Using PBE in Quantum ESPRESSO 7.5, we calculate the density of 11 crystals that contain chromium one after another until one reaches 5.169 g/cm³ within 0.100 g/cm³.

The table collects the mean atomic mass of the candidates, which we know before starting.

```
candidate	mean atomic mass (u)
CrSb (NiAs type)	86.9
Cr2O3 (R-3c)	30.4
Sc2CrSiN4 (P-6m2)	28.3
Cr4FeCuS8 (F-43m)	41.7
Cr2TeSe (P-6m2)	77.6
KLaCrO4 (I4mm)	42.0
Cr3GaO (Pm-3m)	48.3
La2VCrO6 (P4/mmm)	47.7
HfCrWC3 (P3m1)	75.1
TiCrO3 (R32)	29.6
Ti2CrMo3N6 (P-31m)	43.3
```

In earlier results for crystals that contain chromium, the density is mostly higher where the mean atomic mass is higher. This guides which candidate we examine next. We start with TiCrO3, whose density comes out at 4.840 g/cm³. Since the result is too low, the next candidate has a higher mean atomic mass. For Cr2O3 (30.4 u), we obtain 5.183 g/cm³. This crystal meets the requirement, and no further candidates need checking.